### Worked example: finding the biaxial strain in the (10-10) plane at which Zn4CdS5 (R3m) reaches a chosen in-plane stress

We want the biaxial strain in the (10-10) plane that brings the in-plane stress of Zn4CdS5 (R3m) to -1.49 GPa, with a tolerance of 0.30 GPa. To find it, we run calculations with PBE in SIESTA at several settings. Only the settings -2.4, -1.2, +1.2 and +2.4 % are open to us, so we work with these.

We start at +2.4 %. The result is 2.74 GPa.

The current value is too high, and more stretching needs more tensile stress. Both together point to -1.2 % as the next setting. Running it gives -1.31 GPa. This meets the target of -1.49 GPa within the tolerance, which took two runs in all.